The task is to find, among 13 films that contain indium, one with an ionisation energy of 5.299 eV, to within 0.060 eV. Each candidate needs its own HSE06 calculation in the unnamed plane-wave code. A separate PBEsol relaxation fixed the crystal structures before this step. For each candidate we already know the band gap from previous calculations, as the table shows.

```
candidate,crystal structure,film,band gap (eV)
AlInSbAs(11-20),P3m1,8.6 Å,1.830
In2AsP(11-20),R3m,10.6 Å,1.531
In2CuAgS4(100),I-4,11.2 Å,1.826
Sc2GaInN4(010),P2_1/m,7.9 Å,1.623
AlGaInSb3(100),Imm2,4.4 Å,1.516
AlIn2Sb2As(100),Imm2,4.4 Å,1.916
YSc2InN4(100),I-4m2,11.6 Å,1.959
Al2Ga3InSb6(10-10),P31m,13.1 Å,1.274
GaIn3AsN3(11-20),P3m1,3.6 Å,2.241
GaIn2As3(11-20),P3m1,8.4 Å,1.636
ScZnInO4(11-20),R3m,8.5 Å,3.437
Ga3InSb2AsP(010),Cm,10.5 Å,1.240
ScAl2InN4(11-20),P3m1,5.0 Å,2.235
```

The choice follows a trend from earlier results for films that contain indium. Where the band gap is larger, the ionisation energy is mostly higher as well.

For AlInSbAs(11-20), the first candidate, you obtain 5.435 eV. Since the value exceeds the target, GaIn2As3(11-20) comes next, with a smaller band gap of 1.636 eV. It gives 5.337 eV. GaIn2As3(11-20) meets the target with 5.337 eV, after two runs.